Goal: find one of 13 crystals of space group Pmmm with a volume per atom of 15.11 Å³, within 0.30 Å³. Candidates are calculated one by one with PW91 in SIESTA 5.4.2. The mean atomic mass is already known for each candidate:

```
candidate,mean atomic mass (u)
Hf3GeO8,61
Sc4AlInRu2,65
TiTaSi2,71
V3WO8,39
FeCoNiPt,92
MnFePt2,125
Ti3GeO8,29
Si3GeO8,24
Co2NiIr,92
Ta2SiGe,116
MnNiPdPt,104
Sc4AlInIr2,88
Ta3WO8,71
```

The search relies on a rule for crystals of space group Pmmm. From earlier results, those with a higher mean atomic mass mostly show a larger volume per atom.

Candidate 1 is Ta3WO8, with a result of 11.78 Å³.

Below the target, so we move to a higher mean atomic mass. Ta2SiGe has 116 u and gives 16.57 Å³.

A straight line through the last two results puts the target at a mean atomic mass of about 102 u. Among those left, MnNiPdPt comes nearest (104 u). It gives 13.98 Å³.

After three runs, the search stopped without a hit. The expected range for the mean atomic mass is 104 u to 116 u. This follows from the results and the rule used to pick candidates. No untried candidate is inside this range. The best result was 13.98 Å³, for MnNiPdPt.